The density of states near the Fermi level of Al2Ni (Immm) should reach 0.480 states/eV per atom within 0.010 states/eV per atom. The thickness of a film with (001) faces is varied to find the point. Method: PBEsol, program: VASP. Structures come from an earlier relaxation with PBE. The available settings are 4, 8, 12 and 16 Å. No others can be run.

First setting 12 Å. The value comes out as 0.523 states/eV per atom. Above target. With one point the trend is unknown, so 8 Å is tried next. Result: 0.568 states/eV per atom. Wrong direction. Next: 16 Å, on the opposite side. Result: 0.477 states/eV per atom. The target was 0.480 states/eV per atom. This result is within the tolerance. No further runs are needed.